Which of 9 crystals of space group Pm has a minimum direct gap of 1.565 eV, within 0.010 eV? We calculate the minimum direct gap for one candidate at a time with G0W0@PBEsol in VASP. Before these calculations, each structure was relaxed with rev-vdW-DF2.

The table gives the known mean atomic mass of each candidate.

```
candidate   mean atomic mass (u)
Ge4TeSe2S                  76.02
Ge2Sn2Se3S                 81.46
Ge4Se3S                    69.94
Ge4TeSeS2                  70.15
GeSnSeS                    75.59
Ge3SnS4                    58.10
SnPbSeS                   109.24
W2Mo2Te7S                 123.74
Ge3SnSe4                   81.56
```

In crystals of space group Pm, a higher mean atomic mass tends to come with a smaller minimum direct gap. Earlier results show this, and it steers the next pick.

1. Ge2Sn2Se3S is tried first. Its minimum direct gap is 1.098 eV.
2. The value is too low. Next comes Ge3SnS4, whose mean atomic mass is lower, at 58.10 u. It gives 1.559 eV.

This crystal fits. No further candidate is needed.